The aim is the biaxial strain in the (100) plane that brings the density of CaZrPd4P4 (C2/m) to 6.964 g/cm³ within 0.006 g/cm³. The calculations use PBE in VASP 6.6.1. Calculations are available only at -1, -0.5, 0, +0.5 and +1 %.

We begin at -1 %, which gives 6.993 g/cm³.

The value so far is too high. Since stretching a crystal usually lowers its density, the next run used -0.5 %, which gave 6.965 g/cm³.

With this, the search for 6.964 g/cm³ is complete after two runs.